## Search over thickness of a film with (010) faces for a chosen density of states near the Fermi level of WMo (Cmmm)

At which thickness of a film with (010) faces does the density of states near the Fermi level of WMo (Cmmm) reach 0.756 states/eV per atom, within 0.010 states/eV per atom? I answer this with PBEsol calculations in VASP. Calculations can be run at 4.4, 6.7, 8.9 and 11.1 Å, but not at values in between or beyond these.

I start at 6.7 Å, which gives 0.885 states/eV per atom.
Since the result is too high and one point does not show the direction, I add a run at 4.4 Å. It yields 1.049 states/eV per atom.
Going the other way from the last step, I run at 8.9 Å and obtain 0.811 states/eV per atom.
The last step went the right way but not far enough, so I run further on at 11.1 Å. It gives 0.754 states/eV per atom.
The search is complete after four runs, as the result falls within the tolerance.